## Locating the strain along [010] under uniaxial stress at which Ag3Sn (Pmmn) attains a prescribed uniaxial stress

Calculations with HISS in the unnamed code are used to determine the strain along [010] under uniaxial stress at which Ag3Sn (Pmmn) attains a uniaxial stress of −1.5 GPa, to within 0.1 GPa. At our disposal are runs at the settings -1.5, -0.75, +0.75 and +1.5 % and at no others, and it is within this set that the answer has to be found.

The first run, at −0.75 %, gives −0.7 GPa.

It is known that more stretching needs more tensile stress. With the current value too high, this fixes the side on which the search must continue, and the run with −1.5 % returned −1.4 GPa. This meets the target −1.5 GPa within the tolerance, which concludes the search after two runs.